Among 11 crystals of three elements, the search looks for a Debye temperature of 314.9 K, allowing 40.0 K. Each candidate is calculated separately with GFN1-xTB in tblite.

From earlier calculations, the volume per atom is known for each candidate. The values are:

```
candidate  structure  volume per atom (Å³)
Ge5Sn4Pb         R3m                  29.3
B3P2N           Imm2                   9.7
B2PN          Pmn2_1                   8.8
Ga5SbAs4        Imm2                  25.0
Al7As6P           R3                  21.6
Si5SnC6         P31m                  11.6
SiGe2Sn3        Imm2                  28.1
Cu4Br3Cl       Pm-3m                  19.1
Ga4InAs5         R3m                  24.3
B5SbP4          Imm2                  12.7
Si2GeSn3        P3m1                  27.7
```

The search is guided by earlier results for crystals of three elements, in which a larger volume per atom mostly came with a lower Debye temperature.

First, Si5SnC6 is calculated. Result: 797.5 K. This is too high, so the next candidate has a larger volume per atom: Al7As6P, with 21.6 Å³. It gives 337.5 K. The search ends with this crystal.